### Search over pressure for a chosen lattice parameter a in Li2CuCl3 (P-3m1)

The aim is to find the pressure at which the lattice parameter a of Li2CuCl3 (P-3m1) reaches 3.4192 Å, to within 0.0080 Å. The lattice parameter a is calculated with PBEsol in Quantum ESPRESSO. Calculations are available only at the following settings: 0, 3, 6 and 9 GPa.

The first run, at 6 GPa, gives 3.4661 Å. It is known that pressure usually shortens the lattice parameters. With the current value too high, the next run therefore uses 9 GPa and returns 3.4166 Å. The search ends at 9 GPa, where the value of 3.4166 Å meets the target of 3.4192 Å.